The question addressed here is which of 11 crystals that contain indium has a Fermi velocity of 2.801 ×10⁵ m/s, within 0.300 ×10⁵ m/s. The Fermi velocity is calculated with LDA in Quantum ESPRESSO for one candidate at a time.

Previous calculations supply the mean nearest-neighbour distance of all candidates considered here, which are listed in the following table.

```
candidate          mean nearest-neighbour distance (Å)
InCoCuPd (F-43m)                                 2.592
TiInCu2 (Heusler)                                2.637
TaInNi2 (Heusler)                                2.613
GaInSe2 (P4/mmm)                                 2.787
InCoTeSe (P3m1)                                  2.575
ScInGeS (P3m1)                                   2.554
YInAu2 (Heusler)                                 2.949
ZrInCu2 (Heusler)                                2.714
InCuPt2 (P4/mmm)                                 2.726
InAg (WC type)                                   2.870
LiIn2Ir (Heusler)                                2.756
```

The choice of candidates is guided by earlier results for crystals that contain indium, in which the Fermi velocity is mostly higher where the mean nearest-neighbour distance is larger.

The search begins with InCuPt2, whose Fermi velocity comes out as 6.264 ×10⁵ m/s. The result is too high, so a candidate with a smaller mean nearest-neighbour distance is needed, and ScInGeS, at 2.554 Å, gives 2.949 ×10⁵ m/s. This crystal is therefore the one that was sought, and the search ends here.